# The strain along [100] under uniaxial stress at which Fe4Co5Ni (P4/mmm) reaches the wanted transverse strain

We looked for the strain along [100] under uniaxial stress that brings the transverse strain of Fe4Co5Ni (P4/mmm) to -0.5 %, with a tolerance of 0.1 %, using r2SCAN in VASP 6.6.1. The runs were limited to -3, -1.5, +1.5 and +3 %, so no other settings were available to us.

At -1.5 %, the result is 0.6 %.

Our current value is too high. From physics we expect that a crystal that is stretched in one direction usually shrinks across it. Following that, we chose +1.5 %, and it gave -0.5 %. That is within the tolerance, so the search stops here.